The goal is an elastic constant C11 of 231 GPa, to within 10 GPa, among 14 crystals that contain scandium. Candidates are calculated one after another with PET-OMat-S in UPET 0.3.1.

Earlier calculations give the following mean nearest-neighbour distances for the candidates.

```
candidate   structure  mean nearest-neighbour distance (Å)
ScTlAg2S4         I-4                                2.508
Sc5RuN6         P-3m1                                2.225
ScVAlC          P-6m2                                2.313
ScVB2O6           R-3                                1.532
ScRuBi2O6          R3                                2.129
ScGa3      Cu3Au type                                2.916
ScAlAs2           R3m                                2.526
Y2ScGaN4        P-42m                                2.113
ScMnCoMo         P4mm                                2.586
YScSi          I4/mmm                                2.924
ScIn3B3           R3m                                2.041
LiScAuSn        F-43m                                2.904
ScTaO4         I4_1md                                1.996
ScAlFe2O6          R3                                1.961
```

Earlier results for crystals that contain scandium show that those with a larger mean nearest-neighbour distance mostly have a lower elastic constant C11. This guides the choice of candidates.

The calculation for ScAlAs2, the first candidate, yields 84 GPa.

The result is below the target. We move to a smaller mean nearest-neighbour distance and take ScTaO4 (1.996 Å), which gives 405 GPa.

A straight line through the last two results puts the target at a mean nearest-neighbour distance of about 2.283 Å. Nearest among the rest is ScVAlC (2.313 Å), which gives 202 GPa.

The linear estimate is a mean nearest-neighbour distance of about 2.268 Å. Of the remaining candidates, Sc5RuN6 comes closest with 2.225 Å, and it gives 333 GPa.

After four runs, the search ends without a match. The results so far and the search rule place the wanted mean nearest-neighbour distance between 2.225 Å and 2.313 Å, but none of the untried candidates falls in that range. The closest result was that of ScVAlC, at 202 GPa.